We want to find the biaxial strain in the (0001) plane at which the maximum zone-centre phonon frequency without LO shift of Mg3BiSb (P3m1) reaches 243.25 cm⁻¹, within 0.50 cm⁻¹. To answer this, we run PBEsol calculations in VASP 6.6.1. For this question, results are available only for -1.6, -0.8, 0, +0.8 and +1.6 %.

At 0 %, the first calculation yields 240.40 cm⁻¹. Since the result is too low and one run does not show which way to move, a second run follows at +1.6 %. It yields 234.53 cm⁻¹. If we draw a straight line through the last two results, it meets the target near −0.78 %. We therefore run at −0.8 %, the closest available setting, and obtain 242.99 cm⁻¹. With this, the target of 243.25 cm⁻¹ is met within the tolerance, and we stop.